We look for a crystal among 9 crystals that contain oxygen with a volume per atom of 17.684 Å³. A deviation of up to 0.300 Å³ is accepted. Each candidate is calculated separately with VASP at the r2SCAN level.

We list the mean atomic mass of each candidate, which is already known.

```
candidate     structure  mean atomic mass (u)
Ba2TaBiO6          Pmm2                 76.06
ZrTiO4               Pc                 33.85
KCuO             I4/mmm                 39.55
YOF        half-Heusler                 41.30
PbZrO3              R3m                 69.28
SrCaTi2O6         I-42m                 31.94
ZrTiPb2O6        P4/mmm                 64.95
Zr2HfTiO8           I-4                 44.73
TeO2           P4_12_12                 53.20
```

We pick candidates using earlier results for crystals that contain oxygen. In that group, mean atomic masses and volumes per atom mostly rise together.

For PbZrO3, the first candidate, we get 14.745 Å³. The result is below the target. The next candidate should have a higher mean atomic mass. We take Ba2TaBiO6, whose mean atomic mass is 76.06 u, and get 17.665 Å³. The result is close enough to the target. So this crystal is the one we wanted.